We are looking for a crystal among 12 crystals of space group R3m whose density is 5.41 g/cm³ to within 0.20 g/cm³. The density is calculated for one candidate after another, using rev-vdW-DF2 in VASP. The mean atomic mass is already known for every candidate and is listed in the table below.

```
candidate     mean atomic mass (u)
YbGeBiCl                       123
ZnHgSe2                        106
SrSiS3                          42
MgGeO3                          29
GaIn3Se2S2                      80
Si3Sn2C5                        38
GePb6C7                        100
Sc2Ge3Te4Se2                    89
ZrPbSe2S                        98
Bi2SeO2                        106
Zn4SnTeSe4                      82
LiPO3                           17
```

Our choice was guided by earlier results for crystals of space group R3m, which show that those with a higher mean atomic mass mostly also have a higher density. We start with MgGeO3. Its density is 3.79 g/cm³. That lies below the target, so we move to SrSiS3, which has a higher mean atomic mass of 42 u. The calculation gives 3.38 g/cm³. Against the rule of thumb, SrSiS3 takes us further from the target. The mean atomic mass is clearly not the whole story, but the search goes on. We need to bring the value up, so the next crystal should have a higher mean atomic mass. We pick GaIn3Se2S2 (80 u) and get 4.91 g/cm³. If the result changes linearly with the mean atomic mass through the last two points, the target lies at about 92 u. We therefore take Sc2Ge3Te4Se2, whose mean atomic mass of 89 u is the closest left, and get 5.52 g/cm³. This crystal is therefore the one we set out to find, with 5.41 g/cm³ as the target, and no further candidates needed checking.